We calculate the maximum zone-centre phonon frequency without LO shift of 12 crystals of space group Immm with PET-MAD-S 1.6 in UPET, one candidate at a time, until one comes within 30.00 cm⁻¹ of 785.37 cm⁻¹.

Earlier calculations give the mean nearest-neighbour distance of all candidates, collected in the following table.

```
candidate   mean nearest-neighbour distance (Å)
ZnCd2F6                                   2.208
Sc2InN3                                   2.243
CuAgAu2Sn2                                2.746
Y2Al3N5                                   2.117
Ba3Al2In2                                 3.109
SnPb2Se3                                  3.050
WSiGe2O8                                  1.846
Cd2HgF6                                   2.339
ZrMo4N5                                   2.143
ZrNb4N5                                   2.204
SiGe2SnO8                                 1.842
GaIn2S3                                   2.732
```

For crystals of space group Immm, earlier calculations suggest that as mean nearest-neighbour distance rises, maximum zone-centre phonon frequency without LO shift tends to fall. The choice of the next candidate follows this trend.

1. First up is ZnCd2F6. The calculation gives a maximum zone-centre phonon frequency without LO shift of 418.64 cm⁻¹.
2. That is too low, so we move to a crystal with a smaller mean nearest-neighbour distance: WSiGe2O8, at 1.846 Å. It gives 856.16 cm⁻¹.
3. That is too high, so we move to a crystal with a larger mean nearest-neighbour distance: Y2Al3N5, at 2.117 Å. It gives 775.39 cm⁻¹.

This crystal meets the target within the tolerance. The search took three runs in total.